### Selection from crystals that contain bismuth on the basis of formation energy

We require a crystal, from 10 crystals that contain bismuth, whose formation energy is 0.290 eV/atom (tolerance 0.070 eV/atom). Each candidate is calculated in turn with the unnamed plane-wave code at the PBEsol level.

Previous calculations provide the volume per atom for each candidate, as follows.

| candidate | volume per atom (Å³) |
|---|---|
| Zr4Bi4C (I4/mmm) | 31.5 |
| YBi3Se2O4 (Amm2) | 17.9 |
| PrBi2BrO4 (P4/mmm) | 17.4 |
| ZrPbBi2O6 (Pmm2) | 17.2 |
| Li8Ag4Bi3Sb (P-43m) | 18.6 |
| In2Co3Pd3Bi2 (Pmm2) | 17.7 |
| YBi (rock salt) | 30.3 |
| Bi2Se2S (Pnma) | 26.7 |
| AlGa2InBiSbAs2 (Pm) | 27.7 |
| AlGa5BiAs5 (P3m1) | 24.1 |

Earlier results for crystals that contain bismuth show that those with a larger volume per atom mostly have a higher formation energy. This guides the choice of candidates.

The first calculation, for Bi2Se2S, yields −0.367 eV/atom.

Next comes Zr4Bi4C, chosen for its larger volume per atom of 31.5 Å³ because the last result was too low, and it yields 0.269 eV/atom.

Zr4Bi4C meets the target with 0.269 eV/atom, after two runs.